**Selection of crystals that contain aluminium by band gap**

Calculations with PBE+D3 in Quantum ESPRESSO are used to search 13 crystals that contain aluminium for a band gap of 0.302 eV, within 0.060 eV. One candidate is calculated at a time. The calculations were performed on structures that had been relaxed beforehand with PBE. The mean atomic masses of the candidates are known beforehand and are tabulated below.

| candidate | mean atomic mass (u) |
|---|---|
| AlAg (WC type) | 67 |
| RbAlO2 (Fd-3m) | 36 |
| AlInSbAs (R3m) | 85 |
| Al6GaAs7 (R3m) | 54 |
| Al5GaAs5P (Pm) | 51 |
| Al2PCl (Pmn2_1) | 30 |
| AlInP2 (P-4m2) | 51 |
| AlGaInSb3 (Imm2) | 96 |
| AlInCu2O4 (P-3m1) | 42 |
| Al2CS (R3m) | 25 |
| Al4In4SbAs7 (Pm) | 76 |
| Al2AsP (P3m1) | 40 |
| AlSn2 (I4/mmm) | 88 |

Within crystals that contain aluminium, earlier results show a smaller band gap for most of those with a higher mean atomic mass. This serves as a guide in choosing among the candidates.

The initial candidate is Al6GaAs7, which gives 1.192 eV. With the result too high, a candidate with a higher mean atomic mass is selected, namely Al4In4SbAs7 at 76 u. It yields 0.273 eV. The search is therefore complete, with this crystal as the result after two runs.